Tuning the density of Zn2TeSe (R3m) by biaxial strain in the (0001) plane

At which biaxial strain in the (0001) plane does the density of Zn2TeSe (R3m) reach 5.439 g/cm³, within 0.010 g/cm³? This was determined by PBE calculations in CP2K. Calculations are available only at -3, -2, -1 and 0 %.

The search begins at -2 %, where the result is 5.365 g/cm³.

The result up to this point is too low. Given that stretching a crystal usually lowers its density, the setting -3 % is taken next, and it gives 5.441 g/cm³.

This result is close enough to the target, within the stated tolerance, and the search ends at this point.